Selecting from crystals that contain titanium by density

This search looks through 11 crystals that contain titanium for a density of 3.04 g/cm³, within 0.20 g/cm³. I ran LDA calculations in SIESTA 5.4.2 for one candidate after another. I list the candidates with their mean atomic mass, which was available before the search.

```
candidate	mean atomic mass (u)
TiTaVSi6 (P2)	49.81
TiCoSb (half-Heusler)	76.19
TiVO4 (Pmc2_1)	27.13
TiSnPbC (P3m1)	96.45
TiW4 (C2/m)	156.65
BaSrTi2O6 (Amm2)	41.67
TiAl2 (fluorite)	33.94
ZrTi2NbSi8 (Pmm2)	42.05
BaTiO3 (P4mm)	46.64
TiS2 (CdI2 type)	37.33
TiNiGe2 (Pmn2_1)	62.95
```

I guide the choice by a trend seen in earlier results for crystals that contain titanium: those with a higher mean atomic mass mostly have a higher density.

I started with TiTaVSi6 and obtained 6.23 g/cm³. Since the value exceeds the target, I took TiVO4, whose mean atomic mass is lower at 27.13 u. The result was 2.97 g/cm³. This crystal is the one I was looking for.